## Which of the crystals of three elements has the wanted maximum zone-centre phonon frequency without LO shift

Out of 14 crystals of three elements, we want one whose maximum zone-centre phonon frequency without LO shift comes to 427.5 cm⁻¹, with a tolerance of 20.0 cm⁻¹. The maximum zone-centre phonon frequency without LO shift is computed with LDA in the unnamed plane-wave code, one candidate after another.

For each candidate, the mean nearest-neighbour distance is known from previous calculations:

```
candidate  structure  mean nearest-neighbour distance (Å)
Ta2AsP          Imm2                               2.5196
Li8SnO6       P6_3cm                               1.9086
MgZn3O4         C2/m                               2.0889
AlB5As6        P-6m2                               2.0133
Zn6SnO8        Fm-3m                               2.0846
CoAs6Te2       P-62m                               2.6080
Ta2HgMo      Heusler                               2.8083
Mg2AgAu      Heusler                               2.7902
Mn2FeNi       P4/mmm                               2.3897
MoSiC2        P6_3mc                               1.9121
Sc3InN4        Pm-3m                               2.2394
ScTaO4            Pc                               1.9823
CeRu4P12        Im-3                               2.3537
Ti2CuRu       P2_1/m                               2.4666
```

The choice is guided by what earlier results show for crystals of three elements: where the mean nearest-neighbour distance is larger, the maximum zone-centre phonon frequency without LO shift is mostly lower.

For MoSiC2, the first crystal we try, the result is 788.6 cm⁻¹. The value is above the target, so we go to a larger mean nearest-neighbour distance. Mn2FeNi, with 2.3897 Å, gives 279.2 cm⁻¹. Drawing a straight line through the last two points, we expect the target near a mean nearest-neighbour distance of 2.2507 Å. We pick Sc3InN4 (2.2394 Å), the nearest remaining, and get 545.7 cm⁻¹. From a straight line through the last two results, the target should sit at a mean nearest-neighbour distance of about 2.3061 Å. CeRu4P12, with 2.3537 Å, is the nearest remaining candidate and gives 437.6 cm⁻¹. This is the crystal we were looking for, so the search stops here.